Controlling the volume per atom of MgZn (WC type) through the biaxial strain in the (0001) plane

A search was made for the biaxial strain in the (0001) plane at which the volume per atom of MgZn (WC type) equals 18.02 Å³ to within 0.03 Å³, using PET-MAD-S 1.6 as implemented in UPET. Only the settings -0.75, 0, +0.75 and +1.5 % can be examined, as the runs are restricted to these values.

The value obtained at +0.75 %, the starting point, is 18.20 Å³. It is known that stretching a crystal usually gives it more volume. As the result so far was too high, the search continued with −0.75 %, yielding 17.79 Å³.

According to a linear estimate from the last two runs, the target lies near +0.09 %. At 0 %, the nearest setting available, the calculation yields 18.00 Å³. That result falls within the tolerance, which brought the search to an end.